### Selecting from crystals of space group P-43m by transverse speed of sound

The target is a transverse speed of sound of 3.9 km/s, with a tolerance of 0.2 km/s, among 11 crystals of space group P-43m. Each candidate is calculated in turn with PBEsol in the unnamed plane-wave code. The table below lists the mean nearest-neighbour distance of each candidate, taken from earlier calculations.

```
candidate    mean nearest-neighbour distance (Å)
Sc3AlN4                                   1.9963
Al3InN4                                   1.9390
La4Pt4Bi3Sb                               2.9417
Hf4PdPt3Ge4                               2.6344
Zr4PdPt3Ge4                               2.6459
Si5Ge3                                    2.3748
Be4Te3O                                   2.0245
SiGe7                                     2.4277
Ti4PdPt3Ge4                               2.5528
MgBe7C4                                   1.9115
B4PN3                                     1.6596
```

Earlier results for crystals of space group P-43m show that those with a larger mean nearest-neighbour distance mostly have a lower transverse speed of sound. This guides the choice of candidates.

First in line is La4Pt4Bi3Sb, with a transverse speed of sound of 1.8 km/s. With the result too low, Ti4PdPt3Ge4 follows, having a smaller mean nearest-neighbour distance of 2.5528 Å. It gives 2.6 km/s. Following a straight line through the previous two results, a mean nearest-neighbour distance of about 1.9208 Å should hit the target. The candidate nearest to that is MgBe7C4 (1.9115 Å), giving 7.6 km/s. The last two results, joined by a straight line, point to a mean nearest-neighbour distance near 2.3861 Å. Next is Si5Ge3, whose mean nearest-neighbour distance of 2.3748 Å is the closest remaining. The result is 4.0 km/s. Here the search is complete. This is the crystal that matches 3.9 km/s.